### Matching a given effective hole mass among crystals of four elements

The aim is to find which of 13 crystals of four elements has an effective hole mass of 1.676 mₑ, within 0.070 mₑ. The effective hole mass is calculated for one candidate at a time with LDA in VASP.

The candidates and their band gaps, taken from earlier calculations, are as follows.

```json
[
  {"candidate": "TaNbB2O8", "structure": "I-4m2", "band gap (eV)": 3.079},
  {"candidate": "MgHfAl2O6", "structure": "R32", "band gap (eV)": 3.858},
  {"candidate": "SiGeSnN4", "structure": "P2_1/m", "band gap (eV)": 1.884},
  {"candidate": "SrCaPt3O8", "structure": "R3m", "band gap (eV)": 0.693},
  {"candidate": "BaCaZr2O6", "structure": "Pm", "band gap (eV)": 3.022},
  {"candidate": "MgZn4CdSe6", "structure": "P3m1", "band gap (eV)": 1.062},
  {"candidate": "TaSn2BiO6", "structure": "R-3", "band gap (eV)": 1.841},
  {"candidate": "HfSnPb2O6", "structure": "P4/mmm", "band gap (eV)": 2.447},
  {"candidate": "Mg6Te4SeS", "structure": "P3", "band gap (eV)": 1.919},
  {"candidate": "AlGa5AsP5", "structure": "Cm", "band gap (eV)": 0.508},
  {"candidate": "Al2InBAs4", "structure": "Pm", "band gap (eV)": 0.508},
  {"candidate": "CsPbBr2F", "structure": "P4/mmm", "band gap (eV)": 1.447},
  {"candidate": "Al3Ga5As5P3", "structure": "P3m1", "band gap (eV)": 0.890}
]
```

Earlier results for crystals of four elements show that a larger band gap mostly goes with a larger effective hole mass. This tendency guided the choice of candidates.

For the first candidate, TaSn2BiO6, the effective hole mass comes out as 0.564 mₑ. Since the result is too low, TaNbB2O8 is chosen next for its larger band gap of 3.079 eV. Its calculated value is 1.803 mₑ. A linear estimate based on the two most recent results suggests a band gap near 2.952 eV. Calculated next is BaCaZr2O6, the nearest remaining at 3.022 eV, giving 1.642 mₑ. This crystal is therefore the one sought.